Biaxial strain in the (110) plane needed for a chosen volume per atom in BeO (zinc blende)

Target: a volume per atom of 7.104 Å³ for BeO (zinc blende), within 0.020 Å³. Setting: biaxial strain in the (110) plane. Method: PBEsol in VASP 6.6.1. Runs can be done only at -1, 0, +1 and +2 %, and at no other settings.

First up is 0 %, giving 6.877 Å³.

+2 % comes next, because the value is too low and stretching a crystal usually gives it more volume. This run gives 7.101 Å³. That is within tolerance of the target, so the search stops here after two runs.